At which biaxial strain in the (001) plane does the minimum direct gap of GaCl2 (Pnna) come to 4.10 eV, within 0.02 eV? This is answered with calculations in the unnamed code, using r2SCAN. The crystal structures had been relaxed beforehand with a different method, PBEsol. The available settings are limited to -1.5, 0, +1.5 and +3 %.

We begin with a run at 0 %. This gives 3.91 eV. The result is below the target. A single run gives no direction. So a second run follows at +3 %, and it gives 4.11 eV. That meets the target of 4.10 eV. No further runs are needed.